A search was made for the pressure at which the lattice parameter b of NaZnHBr2 (Pmmm) equals 3.599 Å to within 0.020 Å, using PBEsol as implemented in VASP. Only the settings 0, 5, 10 and 15 GPa can be examined, as the runs are restricted to these values.

The search begins at 0 GPa, where the value is 3.737 Å.

It is known that pressure usually shortens the lattice parameters. As the result so far was too high, the search continued with 10 GPa, yielding 3.490 Å.

The straight line connecting the two latest results crosses the target at about 5.6 GPa, and the nearest available choice, 5 GPa, gives 3.591 Å.

This lies within the tolerance, and the search ended there.